## Choosing the thickness of a film with (10-11) faces for a target surface energy in AlB2 (P6/mmm)

Our goal here: a surface energy of 1.51 J/m² for AlB2 (P6/mmm), within 0.01 J/m², by choosing the right thickness of a film with (10-11) faces. All runs are done with r2SCAN in GPAW. You can pick from 6.1, 10.2, 14.2 and 18.3 Å, and no other settings are possible for the runs.

Starting at 14.2 Å, we obtain 1.48 J/m². That is too low. One run does not tell us which way to go, so we make a second run at 10.2 Å, which gives 1.52 J/m². That falls within the tolerance, so the search is finished.